Screening crystals of space group P-43m that contain tin for a target elastic constant C11

The target is an elastic constant C11 of 114 GPa, within 10 GPa, among 8 crystals of space group P-43m that contain tin. The elastic constant C11 is obtained for one candidate at a time from LDA calculations in CP2K.

Earlier calculations provide the formation energy for each candidate, as given in the following table.

```
candidate  formation energy (eV/atom)
Si3Sn5                         0.1285
Si7Sn                          0.0692
Sn5C3                          1.0220
Ge3Sn5                         0.0482
Si3SnC4                        0.0988
SnC7                           1.2682
Si5Sn3                         0.1331
Ge7Sn                          0.0331
```

The choice is guided by earlier results for crystals of space group P-43m that contain tin, in which those with a higher formation energy mostly also have a higher elastic constant C11.

1. The search begins with Si7Sn, which gives 147 GPa.
2. This is too high, so a crystal with a lower formation energy is taken next: Ge7Sn, whose formation energy is 0.0331 eV/atom. It gives 115 GPa.

The result matches the target of 114 GPa, so this is the crystal that was looked for.